Our goal is a band gap of 4.506 eV, within 0.200 eV, among 14 crystals that contain calcium. We compute the band gap of one candidate after another with r2SCAN in VASP 6.6.1. Before these calculations, we relax the crystal structures with PBEsol. Our starting point is the mean atomic mass of each candidate, listed below.

```
candidate             mean atomic mass (u)
CaHfCd4Sb4 (P2/m)                    115.5
Ca2ZrTiO6 (Fm-3m)                     31.5
Ca2CuO3 (Immm)                        31.9
CaTeO3 (P2_1/m)                       43.1
SrCaSn (Pnma)                         82.1
Ca4Al6O13 (I-43m)                     23.1
SrCaSi (Pnma)                         51.9
CaTi2PbO6 (Pmm2)                      43.9
Na2CaZrO4 (P-1)                       30.2
Ca2ZrHfTe6 (P2_1/c)                  111.5
Ca12Bi2Sb3PO3 (Fmm2)                  64.0
Ca2TiMoO6 (P4/mmm)                    32.0
Ba2CaWS6 (I4/m)                       69.1
CaZrTiPbO6 (P4mm)                     48.2
```

Among crystals that contain calcium, a higher mean atomic mass mostly goes with a smaller band gap, according to earlier results. This guides our next pick.

1. Our first choice, Ca2TiMoO6, yields 0.000 eV.
2. We need a higher value, so we choose Ca4Al6O13, with a lower mean atomic mass of 23.1 u. Its result is 4.468 eV.

That value matches the target, 4.506 eV, and the search ends after two runs.